Exercise: which of 8 films with (111) faces has a work function of 3.971 eV, within 0.060 eV? The work function is calculated with PBE in VASP, one candidate at a time. From earlier calculations, each candidate has a known mean nearest-neighbour distance. The table gives them.

```
candidate       crystal structure                     film  mean nearest-neighbour distance (Å)
Mg2Zr9Al(111)                   –   8 Å, Mg at the surface                                 3.00
InNi3(111)             Cu3Au type                    8.6 Å                                 2.55
Tl(111)                       bcc                    9.2 Å                                 3.31
Co3Ru2(111)                     –  10 Å, Ru at the surface                                 2.44
Al2Pd(111)           antifluorite                   10.3 Å                                 2.53
In(111)                       bcc                    7.7 Å                                 3.17
Li3In2Ag3(111)                  –  10 Å, Li at the surface                                 2.86
CoPd(111)                       –   8 Å, Pd at the surface                                 2.46
```

Among films with (111) faces, a larger mean nearest-neighbour distance mostly goes with a smaller work function. This is known from earlier results, and it guides our choice.

The first candidate is CoPd(111). Its work function comes out as 5.028 eV.

Too high. We move to a larger mean nearest-neighbour distance and choose Mg2Zr9Al(111) (3.00 Å). This gives 4.082 eV.

A straight line through the last two results puts the target at a mean nearest-neighbour distance of about 3.06 Å. Of the crystals left, In(111) comes nearest, with 3.17 Å. It gives 3.833 eV.

Summary of the search. Lower bound on the mean nearest-neighbour distance: 3.00 Å. Upper bound: 3.17 Å. Both bounds follow from the results so far and the search rule. Untried candidates in this range: none. Closest result: Mg2Zr9Al(111), with 4.082 eV.